## The minimum direct gap across crystals that contain arsenic and the search for a target value

Using WC in GPAW 26.7.0, we calculate the minimum direct gap of 12 crystals that contain arsenic one by one until a value of 0.8 eV, within 0.1 eV, is found. Prior to these calculations, the structures were relaxed with PBE. Each candidate's mean atomic mass is available beforehand and is shown below.

| candidate | structure | mean atomic mass (u) |
|---|---|---|
| AlGaBAs3 | C222_1 | 55 |
| Al3Sb2As | P3m1 | 67 |
| GaAsO4 | P3_121 | 35 |
| Li2NbAsO6 | R3 | 28 |
| TlAg2AsO4 | I-42m | 70 |
| Ga5AsP4 | Cm | 55 |
| FeAs2 | Pnnm | 69 |
| Li2NbAsO6 | R-3 | 28 |
| Al4Ga3As6P | Cm | 57 |
| NaLiAs2F12 | R-3m | 25 |
| Al2GaSbAs2 | Cm | 66 |
| Al2InSbAs2 | Cm | 73 |

Earlier results for crystals that contain arsenic show that those with a higher mean atomic mass mostly have a smaller minimum direct gap. This tendency guides the choice among the candidates. The search begins with NaLiAs2F12. Its minimum direct gap is 4.8 eV. The value exceeds the target, so we turn to a higher mean atomic mass and calculate Al2InSbAs2 (73 u), which yields 0.5 eV. A linear estimate from the last two results places the target near a mean atomic mass of 70 u. The closest remaining candidate is TlAg2AsO4 (70 u), which yields 1.6 eV. The search ends here without a match for the target of 0.8 eV. The results obtained so far, read alongside the guiding rule, indicate that the wanted crystal should have a mean atomic mass between 70 u and 73 u. No candidate that remains untried has a mean atomic mass in this interval. Of the crystals computed, Al2InSbAs2 came closest, with a value of 0.5 eV.